**Target strain normal to the plane of ScZnAlO4 (R3m): scan over biaxial strain in the (0001) plane**

The question was at which biaxial strain in the (0001) plane the strain normal to the plane of ScZnAlO4 (R3m) would come to 0.639 %, with a tolerance of 0.100 %. Calculations with PET-OMat-S in UPET were used to answer it. The available settings were -1.5, -0.75, +0.75 and +1.5 %, and no runs were made at other values.

At +1.5 %, the first calculation gave -1.253 %. The next setting followed from physics: a crystal that is stretched in a plane usually gets thinner across it. As the value was too low, we ran -0.75 %, which gave 0.638 %. With this result inside the tolerance, the search was complete after two runs.